The question is which of 14 sheets that contain tellurium has an interlayer binding energy of 0.51 J/m², within 0.01 J/m². The interlayer binding energy is calculated for one candidate at a time with PBE+D3(BJ) in VASP.

The layer spacing of each candidate is known from earlier calculations and is listed below.

```
candidate                           form  layer spacing (Å)
BiSbTeSe2        turned 180°, Se over Se            10.7849
InTe                parallel, Te over In             8.7066
MnBi2Te4            parallel, Te over Te            14.5938
Ce2TeI2               parallel, I over I            11.7200
Bi2TeSe2         turned 180°, Se over Te             9.8814
TiTe2               parallel, Te over Ti             6.7696
ScSbTe3             parallel, Te over Sb            10.2314
HfTe2               parallel, Te over Te             7.3702
GaInTeSe            parallel, Te over In             8.3158
Sb2Te2Se         turned 180°, Se over Sb             9.9505
InSbTe2Se        turned 180°, Te over In             9.6843
Pt2TeSe          turned 180°, Se over Te             6.7306
InSbTe3    parallel, Te over a deeper Te             9.7980
SbAsTeSe2        turned 180°, Se over As             9.5963
```

Earlier results show a trend for sheets that contain tellurium: those with a larger layer spacing mostly have a lower interlayer binding energy. Candidates are chosen with this in mind. The search starts with Ce2TeI2, for which the calculation gives 0.17 J/m². As the value is too low, a candidate with a smaller layer spacing is selected, namely Pt2TeSe, with 6.7306 Å. Its result is 0.69 J/m². Joining the last two results by a straight line places the target near a layer spacing of 8.4577 Å. Among the candidates left, GaInTeSe (8.3158 Å) is the closest, and its calculation yields 0.30 J/m². A linear estimate through the last two points indicates a layer spacing of about 7.4622 Å for the target. The remaining candidate nearest to this is HfTe2, at 7.3702 Å, which gives 0.30 J/m². To bring the result up, a candidate with a smaller layer spacing is needed. The next calculation is for TiTe2, with a layer spacing of 6.7696 Å, and gives 0.51 J/m². With this result inside the tolerance, the search identifies this crystal as the one sought.